### Al3In2P4N (R3m): adjusting the pressure to match a given lattice parameter c

The task: find the pressure at which Al3In2P4N (R3m) has a lattice parameter c of 47.23 Å, give or take 0.04 Å. Each trial is a PBEsol calculation run in VASP. The available settings are limited to 0, 2, 4 and 6 GPa.

We start at 0 GPa. The result is 47.48 Å. With the result too high, we use a piece of physics: pressure usually shortens the lattice parameters. That puts the next setting at 4 GPa, and the calculation gives 46.98 Å.

From the last two results, a straight line suggests about 2.0 GPa. So we try 2 GPa, the nearest available setting. The result is 47.21 Å. That is close enough to the target of 47.23 Å, and we can stop.

For reference, here are all the runs from this exercise, in the order they were carried out.

```
pressure (GPa)  c (Å)
0               47.48
4               46.98
2               47.21
```